I wanted the biaxial strain in the (100) plane at which Sr2Pd4SbAs2P (P4mm) has a density of 7.26 g/cm³, to within 0.01 g/cm³. To find it, I ran r2SCAN in VASP. I have 0, +0.8, +1.6 and +2.4 % to choose from when setting up runs, and nothing in between.

I started at 0 %, which gives 7.40 g/cm³.

The result so far is too high. Since stretching a crystal usually lowers its density, I moved to +1.6 %, which gives 7.26 g/cm³. That meets the target: +1.6 %, with 7.26 g/cm³, after two runs.